Searching crystals that contain antimony for a target Debye temperature

Sought: a crystal among 11 crystals that contain antimony with a Debye temperature of 154.8 K, to within 7.0 K. Calculations use PET-MAD-S 1.6+D3(BJ) in UPET, one candidate after another. Earlier calculations supply the mean nearest-neighbour distance for all candidates, which are listed here.

| candidate | structure | mean nearest-neighbour distance (Å) |
|---|---|---|
| Al3GaSbAs3 | R3m | 2.47 |
| AlSb | wurtzite | 2.66 |
| Al3GaIn4Sb8 | I-4m2 | 2.70 |
| NaHgSb | P6_3/mmc | 3.01 |
| Li2BiSbO6 | R3 | 1.97 |
| V2AuSbO7 | C2 | 1.76 |
| Ga3In3Sb2As2P2 | Pmn2_1 | 2.50 |
| InSb | wurtzite | 2.82 |
| AlIn4Sb5 | R3m | 2.76 |
| Bi2Sb2Te3Se3 | Pm | 2.93 |
| AlGa4Sb3AsP | Cm | 2.49 |

Earlier results for crystals that contain antimony show that those with a larger mean nearest-neighbour distance mostly have a lower Debye temperature, and this guides the choice.

The search starts with Al3GaSbAs3, which gives 331.1 K.

Since the value is too high, NaHgSb follows, with its larger mean nearest-neighbour distance of 3.01 Å. The result is 158.9 K.

Its result matches the target of 154.8 K within the tolerance, and the search stops after two runs.